**Crystals of three elements screened for a target elastic constant C12**

We look for a crystal with an elastic constant C12 of 191.82 GPa, within 7.00 GPa, among 15 crystals of three elements. Candidates are calculated one at a time with PET-OMat-S, using UPET.

Previous calculations provide the mean nearest-neighbour distance for all candidates, summarised here.

| candidate | structure | mean nearest-neighbour distance (Å) |
|---|---|---|
| YAuS2 | P3m1 | 2.572 |
| NbGaPt | half-Heusler | 2.632 |
| Hf2V4C5 | R-3m | 2.066 |
| In2TlP3 | I-4m2 | 2.594 |
| ZnRhP2 | R3m | 2.285 |
| TaSiGe2 | P-4m2 | 2.453 |
| RuMoN2 | P6_3/mmc | 2.146 |
| Hg5TeSe4 | I-4m2 | 2.738 |
| CsRb2Ga9 | I-4m2 | 2.870 |
| RuBiO3 | R3c | 2.123 |
| RuBC | P6_3mc | 1.820 |
| Mn6AlSn | P-6m2 | 2.548 |
| Hf3C2N | I4/mmm | 2.294 |
| Y4InN5 | R-3m | 2.427 |
| Al5Rh4Ru | P4/m | 2.576 |

Among crystals of three elements, a larger mean nearest-neighbour distance has mostly gone together with a lower elastic constant C12 in earlier results, and the search uses this to choose the next candidate.

Starting with CsRb2Ga9, the calculated elastic constant C12 is 6.75 GPa.

Since the value is too low, the next choice is RuBiO3, with a smaller mean nearest-neighbour distance of 2.123 Å. The result is 173.02 GPa.

A linear estimate from the last two results places the target near a mean nearest-neighbour distance of 2.039 Å. The closest remaining candidate is Hf2V4C5 (2.066 Å), which gives 191.55 GPa.

This crystal meets the requirement, and the search ends here.